**Locating a target defect formation energy among oxygen vacancies in crystals that contain oxygen**

Calculations with PBE in VASP 6.6.1, made for one candidate at a time, are to find which of 14 oxygen vacancies in crystals that contain oxygen has a defect formation energy of 5.70 eV, within 0.10 eV. Previous calculations provide the maximum shift of a host atom for all candidates.

| candidate | crystal structure | defect | max. shift of a host atom (Å) |
|---|---|---|---|
| MgCdSn2O6 | Cm | O vacancy (site 5 of 6), cell of 29 atoms | 0.17 |
| HfWO5 | Pmma | O vacancy (site 4 of 4), cell of 27 atoms | 0.14 |
| ZrHfTi2O8 | I-4 | O vacancy (site 2 of 2), cell of 23 atoms | 0.19 |
| RbLuO2 | R-3m | O vacancy, cell of 27 atoms | 0.06 |
| ZrHf3O8 | Pmm2 | O vacancy (site 4 of 6), cell of 23 atoms | 0.14 |
| IrRuMo2O8 | Cmmm | O vacancy (next to 1 Ir, 1 Mo and 1 Ru), cell of 23 atoms | 0.26 |
| Hf3WO8 | Amm2 | O vacancy (site 4 of 6), cell of 23 atoms | 0.42 |
| K2TaNbO6 | P4mm | O vacancy (next to 1 Nb), cell of 29 atoms | 0.23 |
| MgZnO2 | Amm2 | O vacancy (site 1 of 6), cell of 23 atoms | 0.43 |
| CaLaAlO4 | I4mm | O vacancy (next to 2 Al), cell of 34 atoms | 0.07 |
| NbVO5 | Cm | O vacancy (next to 1 Nb and 2 V), cell of 27 atoms | 2.57 |
| MgZn3Cd2O6 | P3m1 | O vacancy (site 2 of 6), cell of 35 atoms | 0.48 |
| Ca4Al6O13 | I-43m | O vacancy (4-fold site), cell of 45 atoms | 0.13 |
| MgZnCdO3 | P3m1 | O vacancy (next to 1 Cd and 3 Mg), cell of 23 atoms | 0.35 |

For oxygen vacancies in crystals that contain oxygen, previous results indicate that the defect formation energy is mostly lower where the maximum shift of a host atom is larger. The search uses this to select candidates. The calculation for the first candidate, the O vacancy in NbVO5, yields 2.29 eV. The result is too low. The next candidate therefore has a smaller maximum shift of a host atom: the O vacancy in MgZn3Cd2O6, at 0.48 Å, which gives 3.25 eV. This is too low, so a crystal with a smaller maximum shift of a host atom comes next: the O vacancy in CaLaAlO4, with a maximum shift of a host atom of 0.07 Å. It gives 6.14 eV. A straight line through the last two results puts the target at a maximum shift of a host atom of about 0.13 Å. Among the crystals left, the O vacancy in Ca4Al6O13 comes nearest, with 0.13 Å, and it gives 5.89 eV. To bring the value down, a crystal with a larger maximum shift of a host atom is needed. The O vacancy in K2TaNbO6, with 0.23 Å, gives 5.63 eV. The result agrees with 5.70 eV within the tolerance, which identifies this crystal as the one sought.